The aim here is to identify, among 10 crystals of space group Amm2, a crystal whose formation energy equals -2.3414 eV/atom within 0.0900 eV/atom. Candidates are calculated one after another with r2SCAN in GPAW 26.7.0.

Each candidate is listed below with its mean atomic mass, which does not need to be calculated.

| candidate | mean atomic mass (u) |
|---|---|
| Sc2Zr4GaTe2 | 86.64 |
| Ba2TiSnO6 | 53.72 |
| NbAlPb2O6 | 63.03 |
| PtWMo2 | 142.71 |
| Al2InBSb2As2 | 71.62 |
| AlIn3Sb2P2 | 84.61 |
| Cu5IrWMo | 98.72 |
| PdWMoSi3 | 78.41 |
| Ta2Mo2Si5Ge3 | 76.01 |
| TaNb2WMo | 129.31 |

In earlier results for crystals of space group Amm2, the mean atomic mass and the formation energy mostly rise together, those with a higher mean atomic mass having a higher formation energy. This serves as a guide to the choice. The first candidate is AlIn3Sb2P2, for which the formation energy comes out as -0.2972 eV/atom. To lower the result, the search moves to a lower mean atomic mass, selecting Ba2TiSnO6 (53.72 u). The value obtained is -2.9159 eV/atom. Drawing a straight line through the two most recent results, the target corresponds to a mean atomic mass of approximately 60.50 u. The closest remaining candidate is NbAlPb2O6, at 63.03 u, which gives -2.3447 eV/atom. This identifies the crystal sought, and the search concludes after three runs.